## Pressure as a handle on the lattice parameter a of SrRuO3 (cubic perovskite)

I looked for the pressure that brings the lattice parameter a of SrRuO3 (cubic perovskite) to 3.93 Å, within 0.01 Å, using PET-OMat-S in UPET. Only 0, 2.5, 5 and 7.5 GPa are available as settings for the runs, so intermediate values can't be checked directly.

Starting at 0 GPa, the result is 3.97 Å. The value so far is too high. Since pressure usually shortens the lattice parameters, the next setting to try is 2.5 GPa, which gave 3.95 Å. The linear estimate from the last two runs is about 5.0 GPa. I used the nearest available setting, 5 GPa, and got 3.93 Å. That's within the tolerance, so the search is done.

For reference, this table lists every run from above in the order they were done.

| pressure (GPa) | a (Å) |
|---|---|
| 0 | 3.97 |
| 2.5 | 3.95 |
| 5 | 3.93 |